At what share of Se replaced by P does the film height of InSbSe3 (sheet) come to 6.60 Å, within 0.01 Å? This is answered by calculations with PBE, carried out in Quantum ESPRESSO. The data set contains runs for 0, 4.76, 8.33 and 16.67 %, and for no other settings.

The first run, at 4.76 %, gives 6.71 Å. That is too high, but one result alone does not tell which way to move. So the next run is at 16.67 %, which gives 6.83 Å. The last step went the wrong way, so the next run is at 0 %, on the other side. It gives 6.60 Å. That lies close enough to the target of 6.60 Å, so no further runs are needed.

All runs from this section appear in the table that follows, listed in the order they were made.

| share replaced (%) | height (Å) |
|---|---|
| 4.76 | 6.71 |
| 16.67 | 6.83 |
| 0 | 6.60 |